We now ask at which strain along [001] under uniaxial stress the transverse strain of LaMg (CsCl type) reaches −0.42 %, to within 0.09 %, and we answer this with calculations using PET-OMat-S in UPET. Here the choice is limited: a run can be performed at -2, -1, +1 and +2 %, and at no other setting.

The search opens with a run at +2 %, which gives −0.86 %. We know that a crystal that is stretched in one direction usually shrinks across it. With the current value too low, this points us toward −1 %, and the run there gives 0.43 %.

If we draw a straight line through the last two results, it meets the target at roughly +1.0 %. We therefore run at +1 %, the closest setting available, and obtain −0.44 %. Since this is within the tolerance of the target, the search ends at this point.